## Locating a crystal with a given effective electron mass among crystals of space group P-4m2 that contain chlorine

Here the search runs over 11 crystals of space group P-4m2 that contain chlorine, seeking an effective electron mass of 0.187 mₑ within 0.020 mₑ. We compute one candidate at a time, with PBEsol in VASP. The following table collects the band gap of the candidates, as found in earlier calculations.

| candidate | band gap (eV) |
|---|---|
| Cs2Pb2Br3Cl3 | 1.6 |
| Cu2ICl | 0.7 |
| Ca6As2Br3Cl3 | 1.6 |
| Na4InBH8Cl2O8 | 3.5 |
| Cs2Ge2Br3Cl3 | 0.4 |
| ZrPCl | 0.4 |
| Cs2Ge2I3Cl3 | 0.3 |
| Cs2Sn2Br3Cl3 | 0.4 |
| La2I2NCl | 1.1 |
| Cs2Sr2Br3Cl3 | 4.5 |
| Cs2Pb2I3Cl3 | 1.5 |

Among crystals of space group P-4m2 that contain chlorine, a larger band gap has mostly gone together with a larger effective electron mass in earlier results, and we use this to choose.

The first candidate is Cs2Sn2Br3Cl3, with an effective electron mass of 0.093 mₑ. Since this falls short, we choose a candidate with a larger band gap, namely La2I2NCl (1.1 eV). Its result is 0.637 mₑ. Too high. The next candidate, Cu2ICl, has a smaller band gap (0.7 eV) and gives 0.176 mₑ. Since the result lies within the tolerance, this is the crystal sought and no further candidates need checking.